You wanted to know at which biaxial strain in the (001) plane BeNi (CsCl type) has a density of 6.485 g/cm³, to within 0.004 g/cm³. I ran PBEsol in GPAW 26.7.0 at several settings to find out. For the setting itself, the options are limited to -1.6, -0.8, 0, +0.8 and +1.6 %.

Starting at +0.8 %, the calculation gave 6.436 g/cm³. With the current value too low, and given that stretching a crystal usually lowers its density, the sensible next step was 0 %. It produced 6.468 g/cm³. Going by a straight line through the last two points, about -0.43 % should hit the target. The nearest setting, -0.8 %, gave 6.487 g/cm³. This lands close enough to the target of 6.485 g/cm³, and the search ended after three runs.